Volume per atom of crystals of space group Cm that contain phosphorus: search for a set value

Target: a volume per atom of 22.6 Å³ within 0.3 Å³. Candidates: 11 crystals of space group Cm that contain phosphorus. Calculations: LDA, SIESTA, one at a time.

Each candidate, with its mean atomic mass, which is already known:

```json
[
  {"candidate": "Al2In4Sb3P3", "mean atomic mass (u)": 81.0},
  {"candidate": "Ga4Sb2AsP", "mean atomic mass (u)": 78.5},
  {"candidate": "AlGa3P4", "mean atomic mass (u)": 45.0},
  {"candidate": "Ga2In4Sb3P3", "mean atomic mass (u)": 88.1},
  {"candidate": "GaIn4Sb3P2", "mean atomic mass (u)": 95.6},
  {"candidate": "Ga2In4As3P3", "mean atomic mass (u)": 76.4},
  {"candidate": "Ga4SbAsP2", "mean atomic mass (u)": 67.2},
  {"candidate": "HfGeSn2P4", "mean atomic mass (u)": 76.6},
  {"candidate": "Al3SbPN", "mean atomic mass (u)": 41.3},
  {"candidate": "AlSb2AsP2", "mean atomic mass (u)": 67.9},
  {"candidate": "Al3Ga3SbAs3P2", "mean atomic mass (u)": 58.2}
]
```

Trend for crystals of space group Cm that contain phosphorus from earlier results: higher mean atomic mass, mostly larger volume per atom. The candidates are chosen accordingly.

The first candidate is AlGa3P4. Its volume per atom: 20.0 Å³. The result falls short of the target. Next: Al3Ga3SbAs3P2, whose mean atomic mass is higher (58.2 u). Result: 22.6 Å³. This crystal is the one sought, and the search ends.